## Search over pressure for a target lattice parameter c in KScHf2O6 (Amm2)

The objective was a lattice parameter c of 5.87 Å (tolerance 0.01 Å) for KScHf2O6 (Amm2), adjusted through the pressure. Runs were done in VASP with r2SCAN. Only the settings 0, 2.5, 5 and 10 GPa were available for runs.

Run one was done at 5 GPa and gave 5.83 Å. The last result was too low. The next setting, 2.5 GPa, was chosen on the side indicated by the fact that pressure usually shortens the lattice parameters. It gave 5.87 Å. This was within the tolerance, and the search ended after two runs.